I want the strain along [010] under uniaxial stress that brings the band gap of Li2NbBiO6 (Amm2) to 0.800 eV, within 0.005 eV, and I find it through LAK calculations in VASP 6.6.1. The crystal structures used here had been relaxed beforehand with PBE. Calculations can be run at -3, -1.5, 0, +1.5 and +3 %, but not at values in between or beyond these.

My first run is at 0 % and gives 0.776 eV. That is too low, and one run does not tell me which way to go, so I make a second run at -3 %. It gives 0.729 eV.

Drawing a straight line through the last two points, I expect the target at about +1.5 %. The run at +1.5 %, the nearest setting, gives 0.797 eV. The value is within the tolerance, which completes the search in three runs.